**Al2CuSnS5 (P3m1): finding the pressure for a given density**

We seek the pressure at which Al2CuSnS5 (P3m1) has a density of 4.40 g/cm³ (tolerance 0.02 g/cm³). The density is calculated with LDA, using SIESTA. Calculations can only be run at the following settings: 0, 2, 4 and 8 GPa.

The first run, at 0 GPa, gives 4.15 g/cm³. The current result is too low. Given that pressure raises the density, 4 GPa is the sensible next choice, and it yields 4.39 g/cm³. Result: 4 GPa gives 4.39 g/cm³, which meets the target. Two runs were needed in all.